## A target minimum direct gap among crystals of three elements

Which of 17 crystals of three elements has a minimum direct gap of 4.6 eV, within 0.2 eV? The minimum direct gap is calculated with PBE in VASP 6.6.1, one candidate at a time. For each candidate, the formation energy comes from earlier calculations. They are listed below.

```
candidate,structure,formation energy (eV/atom)
YTaO4,Pbcn,-3.1047
SiGeO4,P2,-2.1926
AlGa4P5,Cm,-0.4632
Ge2SnN4,Imma,0.2021
Ca3CdF8,Pm-3m,-3.4922
ZrHfSe4,P-4m2,-1.0515
Zn2CdTe3,Imm2,-0.4571
AlBiO3,R3m,-2.0765
AlBiO3,C2/m,-1.9228
YbPbTe2,R-3m,-1.0185
Mg2BeO3,Imm2,-2.5849
ZrHf3O8,I-42m,-3.4908
Al5GaAs6,Cm,-0.4566
GaBiO3,I4/mcm,-1.4074
NbTlS3,Pnma,-0.7555
AlGa3P4,Amm2,-0.4728
SnPTe3,P2_1/c,-0.0298
```

Earlier results for crystals of three elements show a pattern. Those with a higher formation energy mostly have a smaller minimum direct gap. That helps steer the search. The search opens with SnPTe3. Its minimum direct gap is 0.6 eV. That is too low, so the next candidate should have a lower formation energy. The choice is YTaO4, whose formation energy is -3.1047 eV/atom. It gives 3.4 eV. The result falls short. We turn to a crystal with a lower formation energy: Ca3CdF8, at -3.4922 eV/atom. Its result is 5.1 eV. Drawing a straight line through the last two results suggests a formation energy of about -3.3782 eV/atom. Next is ZrHf3O8, which comes nearest with -3.4908 eV/atom. It returns 4.5 eV. The result falls within the tolerance. This is the crystal the search set out to find.